Candidate selection for a required ionisation energy among films with (010) faces

The task is to find which of 14 films with (010) faces has an ionisation energy of 5.941 eV, to within 0.100 eV. The ionisation energy is calculated for one candidate at a time with PBEsol in GPAW 26.7.0. Values of band gap from earlier calculations are available for all candidates and are given here.

| candidate | crystal structure | film | band gap (eV) |
|---|---|---|---|
| Mg2SeS(010) | Pmmn | 5.3 Å | 2.435 |
| SiGe5(010) | Imm2 | 12.0 Å, H-capped | 0.712 |
| In3Sb2P(010) | Imm2 | 6.7 Å | 0.261 |
| ZnPbS2(010) | Cm | 3.7 Å | 2.544 |
| AlIn3As2P2(010) | Cm | 6.2 Å | 0.428 |
| Bi3SbTe3S3(010) | Cm | 4.2 Å | 1.641 |
| Al3InAs4(010) | Cm | 4.1 Å | 1.756 |
| NaAgH2F4(010) | C2/m | 7.0 Å | 2.766 |
| Cs2CuAuO2(010) | C2/m | 5.8 Å | 0.930 |
| Bi2Sb2Te3Se3(010) | C2/m | 6.3 Å | 0.151 |
| Al5As4P(010) | Cm | 8.0 Å | 1.087 |
| Cs2Te(010) | Pnma | 8.6 Å | 1.454 |
| GaAlAs2(010) | Pmc2_1 | 13.8 Å | 1.202 |
| Ag2S(010) | Cmcm | 3.5 Å | 2.111 |

In films with (010) faces, earlier calculations show the ionisation energy tending to be higher when the band gap is larger. Candidates are chosen with this in mind.

1. The first calculation, for GaAlAs2(010), yields 5.115 eV.
2. The value falls short of the target. We therefore moved to Al3InAs4(010), whose band gap is larger at 1.756 eV, and obtained 5.531 eV.
3. From the last two results, a linear estimate puts the target at a band gap of roughly 2.302 eV. Among those left, Mg2SeS(010) is nearest with 2.435 eV. It yielded 5.324 eV.
4. Contrary to the rule of thumb, Mg2SeS(010) took the value further from the target, which shows that more than the band gap is involved. Next comes NaAgH2F4(010), chosen for its larger band gap of 2.766 eV because the last result was too low, and it yields 5.895 eV.

The result lies within tolerance of the target of 5.941 eV, so the search closes with this crystal.